# Search among crystals that contain gallium for a given maximum zone-centre phonon frequency without LO shift

The question is which of 14 crystals that contain gallium has a maximum zone-centre phonon frequency without LO shift of 201.19 cm⁻¹, within 20.00 cm⁻¹. The maximum zone-centre phonon frequency without LO shift is calculated for one candidate at a time with PET-OMat-S in UPET.

From earlier calculations, bulk modulus is available for every candidate and is given in the table below.

```
candidate    structure  bulk modulus (GPa)
NbGaCS             R3m                  98
Ga2NiSe4         I-42m                  31
GaCd4Ni5          P4/m                 113
NaGa2CuTe4       I-42m                  34
GaInSb2           P3m1                  39
GaBN2              R3m                 227
GaAs              Pa-3                  56
Ga2InSbAs2          Cm                  50
Al2GaIn2As5        R3m                  57
Ga7P5N2            R3m                  85
GaFe2P            P2_1                 153
Ga3InN4           P3m1                 147
GaInAsN             Cm                  80
AlGaSbAs          Pmm2                  53
```

Since earlier results for crystals that contain gallium show that a higher maximum zone-centre phonon frequency without LO shift is mostly found together with a higher bulk modulus, the candidates were chosen accordingly.

Starting with GaFe2P, a value of 429.46 cm⁻¹ is found. To bring the result down, NbGaCS was tried, having a lower bulk modulus of 98 GPa. It gives 463.89 cm⁻¹. Contrary to the rule of thumb, NbGaCS moved the result away from the target. Bulk modulus alone does not decide the outcome, and the search goes on. As the result is above the target, GaInSb2 was chosen next for its lower bulk modulus (39 GPa). This gives 189.91 cm⁻¹. This crystal meets the tolerance and is the one that was looked for.